The question addressed is which of 12 crystals that contain tellurium has a density of 3.064 g/cm³, within 0.200 g/cm³. The density is calculated one candidate at a time with PBE+D3(BJ) in VASP. The table below lists the known mean atomic mass of each candidate.

<table>
<tr><th>candidate</th><th>structure</th><th>mean atomic mass (u)</th></tr>
<tr><td>Na3TeH</td><td>Pm-3m</td><td>39.5</td></tr>
<tr><td>PtTe2</td><td>CdI2 type</td><td>150.1</td></tr>
<tr><td>HfTe2</td><td>CdI2 type</td><td>144.6</td></tr>
<tr><td>Na2Te</td><td>antifluorite</td><td>57.9</td></tr>
<tr><td>NaTe4</td><td>P4/mmm</td><td>106.7</td></tr>
<tr><td>BeTe</td><td>Pmmn</td><td>68.3</td></tr>
<tr><td>Bi2Te3</td><td>R-3m</td><td>160.2</td></tr>
<tr><td>Ge2Sb2Te5</td><td>P-3m1</td><td>114.1</td></tr>
<tr><td>MoTe2</td><td>CdI2 type</td><td>117.0</td></tr>
<tr><td>BaTe</td><td>rock salt</td><td>132.5</td></tr>
<tr><td>PbTe</td><td>CsCl type</td><td>167.4</td></tr>
<tr><td>BiTe</td><td>R-3m</td><td>168.3</td></tr>
</table>

Among crystals that contain tellurium, a higher mean atomic mass has mostly been found together with a higher density in earlier results. The choice of the next candidate is guided by this. A first calculation was made for Ge2Sb2Te5, giving 6.510 g/cm³. Since the result was too high, Na2Te was chosen next for its lower mean atomic mass of 57.9 u. A value of 3.121 g/cm³ was obtained. With this result, the crystal sought is identified, and the search is stopped.